Among 11 crystals of space group I-4m2, we look for an effective hole mass of 0.342 mₑ, within 0.010 mₑ. The effective hole mass of each candidate is calculated in turn, with mBJ in VASP. The structures used here had already been relaxed with another method, PBEsol. The following table gives the minimum direct gap for each candidate, as obtained in earlier calculations.

| candidate | minimum direct gap (eV) |
|---|---|
| AlGa2P3 | 2.6 |
| AlIn2AsP2 | 1.8 |
| Al5Sb3As2 | 1.4 |
| Cd2HgSe3 | 1.2 |
| In3AsP2 | 1.2 |
| Zn3SeS2 | 3.3 |
| ZrHfSiGeO8 | 6.1 |
| AlB2AsP2 | 1.4 |
| Zn2CdSe2S | 2.6 |
| Al2GaAsP2 | 2.5 |
| Al2InSbP2 | 1.6 |

Earlier results for crystals of space group I-4m2 suggest a trend: a larger minimum direct gap usually comes with a larger effective hole mass. The choice of candidates follows this trend.

The search starts at Cd2HgSe3, and the effective hole mass we obtain is 0.297 mₑ. Too low. We therefore choose Al5Sb3As2, with a larger minimum direct gap of 1.4 eV, and obtain 0.254 mₑ. With Al5Sb3As2, the result moved away from the target although the minimum direct gap pointed the other way. We take this into account and go on. Since we are below the target, we move to a larger minimum direct gap. The candidate is Al2InSbP2 (1.6 eV), and it gives 0.295 mₑ. Since we are below the target, we move to a larger minimum direct gap. The candidate is AlIn2AsP2 (1.8 eV), and it gives 0.271 mₑ. Here the rule of thumb fails: AlIn2AsP2 takes us further from the target. The minimum direct gap alone does not decide the result, but we continue. We fell short, so next comes Al2GaAsP2, whose minimum direct gap of 2.5 eV is larger. Its result is 0.336 mₑ. This crystal is the one we were looking for, since its result lies within the tolerance of the target.